We look among 11 crystals of space group Cm for one with a band gap of 2.02 eV, within 0.09 eV. The band gap is calculated for one candidate at a time, with PBE+D3(BJ) in Quantum ESPRESSO.

The formation energy of the candidates, from earlier calculations, is listed below.

| candidate | formation energy (eV/atom) |
|---|---|
| GeSnBi2Sb2Te8 | −0.1742 |
| AlAgBr2Cl2 | −1.0991 |
| AlAuBr2Cl2 | −0.9168 |
| Bi3Sb3Te6SeS2 | −0.2591 |
| GaB3PN3 | −0.3569 |
| AlGa2In3Se4S2 | −0.5783 |
| GaSb2AsP2 | 0.1162 |
| Cd3HgBr3Cl5 | −1.0173 |
| AlCuBr2Cl2 | −1.0399 |
| Li3AuH4O4 | −1.2775 |
| In3Se2S | −0.5168 |

The choice follows a trend from earlier results for crystals of space group Cm: where the formation energy is higher, the band gap is mostly smaller.

1. The search begins with GeSnBi2Sb2Te8, which gives 0.17 eV.
2. Below the target, the search moves to a lower formation energy and takes AlCuBr2Cl2 (−1.0399 eV/atom). This gives 1.54 eV.
3. Since this is too low, a crystal with a lower formation energy is taken next: Li3AuH4O4, with a formation energy of −1.2775 eV/atom, which gives 2.06 eV.

This crystal matches the target of 2.02 eV. No further candidates are needed.